At which pressure does HfB2 (P6/mmm) reach a density of 12.49 g/cm³, within 0.06 g/cm³? I worked this out with PBEsol calculations in the unnamed code. Keep in mind that the calculations can only be done at -2, -1, 0, 0.9, 2.1, 4.5, 9, 15, 22.5 and 30 GPa.

I started at 0 GPa, which gave 11.38 g/cm³. With the current value too low, and given that pressure raises the density, the sensible next step was 9 GPa. It produced 11.76 g/cm³. The last two runs, joined by a straight line, point to roughly 26.29 GPa. I used 30 GPa, the closest available, and it gave 12.52 g/cm³. That was close enough, so the search ended after three runs.